Among 11 crystals of two elements, one with a transverse speed of sound of 4.127 km/s is wanted. Results within 0.100 km/s count as a match. The transverse speed of sound comes from optB88-vdW calculations in CP2K, done for one candidate after another. The next table shows one value per candidate. It is the mean nearest-neighbour distance, taken from earlier calculations.

```
candidate    structure  mean nearest-neighbour distance (Å)
LaAg         CsCl type                                 3.33
AlRu         CsCl type                                 2.60
TaP            WC type                                 2.55
HfRu         CsCl type                                 2.80
PtS2              Pa-3                                 2.44
PdTe       zinc blende                                 2.65
SnC        zinc blende                                 2.22
GaP        zinc blende                                 2.39
BP            wurtzite                                 1.97
GaN        zinc blende                                 1.98
PdTe         NiAs type                                 2.86
```

The choice of candidate follows earlier results. For crystals of two elements, the transverse speed of sound mostly falls as the mean nearest-neighbour distance rises.

The first crystal to be calculated is LaAg. It gives 1.386 km/s. The value lies below the target. A crystal with a smaller mean nearest-neighbour distance is therefore next. This is PdTe (zinc blende), at 2.65 Å. The result is 0.465 km/s. The result for PdTe (zinc blende) moved away from the target, against the rule of thumb. So the mean nearest-neighbour distance is not all that counts. The search continues. Since the value is too low, the search moves to a smaller mean nearest-neighbour distance. The next candidate is BP, with 1.97 Å. It gives 7.473 km/s. The last two results define a straight line. On this line, the target lies at a mean nearest-neighbour distance of about 2.29 Å. The next candidate is SnC, with 2.22 Å. It gives 3.698 km/s. Since the value is too low, the search moves to a smaller mean nearest-neighbour distance. The next candidate is GaN, with 1.98 Å. It gives 4.146 km/s. The result lies within the tolerance. This crystal is the answer, found after five runs.